Using PW91 in VASP 6.6.1, we look through 13 crystals that contain aluminium one by one for a band gap of 0.7 eV, within 0.1 eV. Structures were not relaxed in these runs but taken from a prior relaxation with PBEsol. The table below gives the mean atomic mass of each candidate, which is already known.

| candidate | structure | mean atomic mass (u) |
|---|---|---|
| Al2AsP | R3m | 40 |
| Al2B2Sb2AsP | R3m | 53 |
| Y3AlN4 | I4/mmm | 44 |
| YAlAsN | P3m1 | 51 |
| Al4C3 | R-3m | 21 |
| ScAlIn4N6 | P3m1 | 51 |
| Sr2NbAlO6 | P4/mmm | 39 |
| VAlAsN | P3m1 | 42 |
| ScAlN2 | R3m | 25 |
| Al3Ga5N8 | I-4m2 | 34 |
| AlGaO3 | R32 | 29 |
| Al3GaSe4 | I-42m | 58 |
| Al2GaSb2As5 | Cm | 74 |

Earlier results for crystals that contain aluminium show that those with a higher mean atomic mass mostly have a smaller band gap, which guides the choice.

1. For ScAlN2, the first candidate, the calculated band gap is 3.0 eV.
2. This is above the target, so we move to a crystal with a higher mean atomic mass, namely YAlAsN (51 u), which gives 1.7 eV.
3. The linear estimate from the last two results is a mean atomic mass of about 71 u. The closest remaining candidate is Al2GaSb2As5, at 74 u, which gives 0.0 eV.
4. The value falls short of the target, which points to a lower mean atomic mass. The next candidate is Al3GaSe4, with 58 u, giving 0.0 eV.
5. Since the value is too low, a crystal with a lower mean atomic mass comes next. That is Al2B2Sb2AsP, at 53 u, and it yields 0.7 eV.

This is the crystal in question, found after five runs.